Among 14 crystals that contain ruthenium, one is sought with a density of states near the Fermi level of 0.916 states/eV per atom, within 0.030 states/eV per atom. Since each density of states near the Fermi level must be calculated with r2SCAN in GPAW 26.7.0, the candidates are taken one by one. The candidates and their known mean atomic mass are as follows.

```json
[
  {"candidate": "KLaRu2O6 (Imm2)", "mean atomic mass (u)": 48},
  {"candidate": "Al3Cu3Ru4 (Cm)", "mean atomic mass (u)": 68},
  {"candidate": "Ru3W (Cu3Au type)", "mean atomic mass (u)": 122},
  {"candidate": "MnRu (CsCl type)", "mean atomic mass (u)": 78},
  {"candidate": "NbAlCuRu (Pmmm)", "mean atomic mass (u)": 71},
  {"candidate": "TiAlRu2 (Heusler)", "mean atomic mass (u)": 69},
  {"candidate": "TiTa4Ru5 (P4/mmm)", "mean atomic mass (u)": 128},
  {"candidate": "NiRu2 (CdI2 type)", "mean atomic mass (u)": 87},
  {"candidate": "Al6CuRu2 (C2/m)", "mean atomic mass (u)": 48},
  {"candidate": "HfNbRu4Si4 (P4/mmm)", "mean atomic mass (u)": 79},
  {"candidate": "Ru2N (R-3m)", "mean atomic mass (u)": 72},
  {"candidate": "Ru2BC (R-3m)", "mean atomic mass (u)": 56},
  {"candidate": "PtRu2 (C2/m)", "mean atomic mass (u)": 132},
  {"candidate": "CaRu2PbO6 (I-42m)", "mean atomic mass (u)": 55}
]
```

In earlier results for crystals that contain ruthenium, the mean atomic mass and the density of states near the Fermi level mostly rise together: a higher mean atomic mass goes with a higher density of states near the Fermi level. This is used to select the next candidate.

1. The first candidate is Al6CuRu2, and its density of states near the Fermi level comes out as 0.195 states/eV per atom.
2. This is too low, so a crystal with a higher mean atomic mass is chosen next: Ru3W, with a mean atomic mass of 122 u. It gives 0.861 states/eV per atom.
3. From the last two results, a linear estimate places the target near a mean atomic mass of 128 u. TiTa4Ru5, with 128 u, is the nearest candidate left and gives 0.826 states/eV per atom.
4. The result for TiTa4Ru5 moved away from the target, against the rule of thumb, so the mean atomic mass is not all that counts. The search continues. Since the value lies below the target, PtRu2 follows, with its higher mean atomic mass of 132 u. It yields 0.924 states/eV per atom.

This agrees with the target of 0.916 states/eV per atom within the tolerance, which identifies the crystal sought after four runs.